The question is which pressure brings the density of BaCaHf2O6 (Pmm2) to 7.52 g/cm³, within 0.01 g/cm³. It is answered with PBE in CP2K. Values are available at 0, 2, 4 and 6 GPa. Other settings have no entries.

The search begins at 0 GPa, with a result of 7.33 g/cm³.
So far the result is too low. We know that pressure raises the density. This points to 2 GPa, which gives 7.43 g/cm³.
A linear estimate from the last two runs gives about 3.8 GPa. We run at the nearest setting, 4 GPa, and get 7.52 g/cm³.
This is within the tolerance. The search ends here.